We look for a crystal among 10 crystals that contain aluminium whose degree of spin polarisation near the Fermi level is 63 %, within 2 %. The degree of spin polarisation near the Fermi level is calculated with r2SCAN+rVV10, using VASP 6.6.1, for one candidate after the other. The structures used here come from an earlier relaxation with r2SCAN, not with the method of the present calculations.

For every candidate, the mean atomic mass is already known. It is given in the following table.

```
candidate,mean atomic mass (u)
Al4CoPtRu2 (Cmmm),70.51
AlFe6Si (R-3m),48.77
Al2Ni2Cu3Ag3 (Pm),68.56
Al4CoPtRh2 (Cmmm),70.97
AlFe6SnC2 (Fm-3m),50.48
Al4Co2Pt (Cm),60.12
Al4CoCu2Pt (Cmmm),61.13
LaTiAl2O6 (P4/mmm),33.67
Al2CoRh (P4/mmm),53.95
Al4Co2Ni (Cm),40.64
```

We can narrow the search with a trend seen in earlier results for crystals that contain aluminium: those with a higher mean atomic mass mostly have a lower degree of spin polarisation near the Fermi level. For Al4CoPtRu2, the first candidate, the calculated degree of spin polarisation near the Fermi level is 2 %. Since the result is below the target, we look for a lower mean atomic mass. Al4Co2Ni, at 40.64 u, gives 24 %. The value lies below the target. We therefore choose a crystal with a lower mean atomic mass, namely LaTiAl2O6 (33.67 u), which gives 100 %. The search ends without finding the crystal. As the rule guiding the search and the results so far suggest, its mean atomic mass should be between 33.67 u and 40.64 u. No candidate that has not yet been tried lies in this interval. Of the crystals computed, LaTiAl2O6 gave the closest value, 100 %.